The task is to find the pressure at which GaSe (P6_3/mmc) has a density of 4.86 g/cm³, within 0.06 g/cm³. Each trial is an r2SCAN+rVV10 calculation in the unnamed code. The calculations can be carried out only at the following settings: -1, 0, 0.9, 2.1, 4.5, 9, 15, 22.5 and 30 GPa.

The opening run is made at 9 GPa, and it returns 5.91 g/cm³. As the current value is too high and pressure raises the density, the search moves to 0.9 GPa. This gives 5.17 g/cm³. Drawing a straight line through the two most recent results, we expect the target near -2.49 GPa. We therefore run at -1 GPa, the closest setting to hand, and obtain 4.74 g/cm³. The straight line through the last pair of points crosses the target at about -0.47 GPa, so the next run is at 0 GPa, the nearest setting. It yields 5.02 g/cm³. The search therefore ends without a setting that satisfies the tolerance. Settings -1 GPa and 0 GPa are neighbours and their results bracket 4.86 g/cm³, yet both miss it by too much. The best we can offer is -1 GPa, with 4.74 g/cm³, and a linear estimate puts the target at about -0.57 GPa.